Using PBEsol in VASP, candidates from 13 sheets that contain sulfur are calculated one after another to find a minimum direct gap of 1.5 eV, within 0.1 eV. For each candidate, the mean nearest-neighbour distance is already known from earlier calculations:

| candidate | mean nearest-neighbour distance (Å) |
|---|---|
| Ta2BiSbS4O4 | 2.1849 |
| Al6Se5S | 2.4042 |
| Ta2BiPS4O4 | 2.0553 |
| In2S3 | 2.4721 |
| CdSnSb2S6 | 2.4525 |
| GeSnBi4S8 | 2.7182 |
| GaSnSbS4 | 2.6284 |
| SbAsS3 | 2.5940 |
| Sr3SO6 | 1.8835 |
| Ga8Te2Se5S | 2.4473 |
| In4Te2SeS | 2.6905 |
| Ta2BiAsS4O4 | 2.1082 |
| CdS | 2.6543 |

In earlier results for sheets that contain sulfur, the minimum direct gap is mostly smaller where the mean nearest-neighbour distance is larger. This is used to choose the next candidate. For Sr3SO6, the first candidate, the minimum direct gap comes out as 2.6 eV. Since the result is above the target, the next candidate has a larger mean nearest-neighbour distance. The choice is Al6Se5S (2.4042 Å), which gives 2.0 eV. This is too high, so a crystal with a larger mean nearest-neighbour distance is next: GaSnSbS4, with 2.6284 Å. It gives 0.8 eV. Linear estimation from the last two results suggests a mean nearest-neighbour distance of about 2.4976 Å. With 2.4721 Å, In2S3 is the nearest candidate left. It yields 1.8 eV. Too high. Next comes SbAsS3, whose mean nearest-neighbour distance is larger, at 2.5940 Å, and its result is 1.1 eV. Here the screening comes to an end with no hit. The rule behind the search, together with the results so far, calls for a mean nearest-neighbour distance between 2.4721 Å and 2.5940 Å, and the list of untried candidates holds none in that range. With 1.8 eV, the value for In2S3 was the closest.